This page records a search among 13 crystals that contain molybdenum for a density of states near the Fermi level of 0.294 states/eV per atom (tolerance 0.030 states/eV per atom). Calculations were done one by one with r2SCAN+rVV10 in VASP 6.6.1. The crystal structures were relaxed with PBEsol before these calculations. Known mean atomic mass of the candidates:

```
candidate	mean atomic mass (u)
CrMoB8 (C2/m)	23.44
TiMo2CN2 (P-3m1)	46.63
AlPtMo6 (Pm-3)	99.72
RuMoN2 (P6_3/mmc)	56.26
Sr2FeMoSe6 (Fm-3m)	80.09
Ta2MoSi6 (C222)	69.60
TiTaMo (Imma)	108.26
Ta3Mo2 (Fmmm)	146.95
ScTi6Mo (P-6m2)	53.51
ZrMoN2 (R-3m)	53.80
TiMoC2 (R-3m)	41.96
Zr3GaMo3Sn (R3)	93.74
MoN (wurtzite)	54.98
```

In earlier results for crystals that contain molybdenum, the density of states near the Fermi level is mostly higher when the mean atomic mass is higher. This trend guides the choice.

I began with MoN and got 0.677 states/eV per atom. Above the target, so I went to a lower mean atomic mass. TiMoC2 (41.96 u) gives 0.305 states/eV per atom. That is close enough to 0.294 states/eV per atom, so the search ends with this crystal.